Biaxial strain in the (0001) plane required for a target strain normal to the plane in GaInSeS (P-6m2)

The aim is to find the biaxial strain in the (0001) plane at which GaInSeS (P-6m2) has a strain normal to the plane of 1.239 %, to within 0.100 %. Calculations were performed with PET-MAD-S 1.6+D3(BJ) using UPET 0.3.1. Results exist for the settings -2, -1, +1 and +2 % only. Intermediate settings were not computed.

At +1 %, the initial calculation yields -0.697 %. As a crystal that is stretched in a plane usually gets thinner across it, and the value obtained so far was too low, the search continued with -1 %. The result was 0.668 %.

From the last two points, a linear estimate puts the target at roughly -1.8 %. The nearest setting is -2 %, where the result is 1.272 %. This is within the tolerance, and the search ends here.

The runs described above are listed in the table below in the order in which they were carried out.

```
strain (%),normal strain (%)
1,-0.697
-1,0.668
-2,1.272
```